The question addressed was which of 14 crystals that contain rhenium would have a mean nearest-neighbour distance of 1.8376 Å with a tolerance of 0.0300 Å. Calculations with LAK in VASP 6.6.1 were performed on one candidate at a time.

The mean atomic mass of each candidate was already known and is listed in the following table.

| candidate | mean atomic mass (u) |
|---|---|
| TaRe (P4/nmm) | 184 |
| BaNaRePbO6 (F-43m) | 65 |
| ReW3O12 (P4/mmm) | 58 |
| Re3Si (Pm-3n) | 147 |
| VRe (CsCl type) | 119 |
| Ba2NaReO6 (Fm-3m) | 58 |
| CrReO6 (P4/mmm) | 42 |
| TiNbRe2 (C2/m) | 128 |
| ReO3 (ReO3 type) | 59 |
| CrRe2 (P-3m1) | 141 |
| ReWO6 (P4/mmm) | 58 |
| Re3W (P4/mmm) | 186 |
| TiTaNb2Re4 (P2/m) | 145 |
| ReB2 (P6_3/mmc) | 69 |

For crystals that contain rhenium, previous results indicated that the mean atomic mass and the mean nearest-neighbour distance mostly rose together, those with a higher mean atomic mass having a larger mean nearest-neighbour distance. This informed the selection. Starting with VRe, the calculation gave 2.6426 Å. As the value exceeded the target, the next candidate was CrReO6, whose mean atomic mass was lower at 42 u. The result was 1.8504 Å. This result identified the crystal that had been sought, after two runs.